This section finds the pressure that gives BaClF (P4/nmm) a density of 4.86 g/cm³, within 0.02 g/cm³. All runs used r2SCAN+D4 as implemented in VASP 6.6.1. Only 0, 1.5, 3 and 4.5 GPa are available as settings for the runs.

Starting at 0 GPa, we obtain 4.59 g/cm³. The current result is too low. Because pressure raises the density, the search moved to 3 GPa, which gave 4.85 g/cm³. This is within the tolerance, and the search ends.